Calculations with PW91 in SIESTA 5.4.2 were used to determine the pressure for which Sc (hcp) reaches a density of 3.220 g/cm³, within 0.010 g/cm³. The available runs are restricted to 0, 1.5, 3 and 4.5 GPa, and intermediate settings were not computed.

Starting at 0 GPa, we obtain 3.059 g/cm³. It is known that pressure raises the density. As the value so far is too low, the search turned to 3 GPa, where the result was 3.214 g/cm³. The result falls within the tolerance, so no further runs are needed. In total the search took two runs.